## Search over the biaxial strain in the (010) plane for a target mean nearest-neighbour distance of AlGa2InO6 (Cm)

Calculations with PBE in VASP are used to find the biaxial strain in the (010) plane at which AlGa2InO6 (Cm) has a mean nearest-neighbour distance of 1.8834 Å, to within 0.0010 Å. Calculations are available for -1, 0, +1 and +2 % only.

A first run at 0 % gives 1.8734 Å. It is known that stretching a crystal usually moves its atoms apart. As the current value is too low, +1 % is run next and gives 1.8796 Å.

A straight line through the last two runs reaches the target at about +1.6 %. The nearest available setting, +2 %, gives 1.8861 Å. No setting meets the target. The neighbouring settings +1 % and +2 % give results on either side of 1.8834 Å, but neither lies within the tolerance. The closer of the two is +2 %, with 1.8861 Å. Linear interpolation between them reaches the target at about +1.6 %.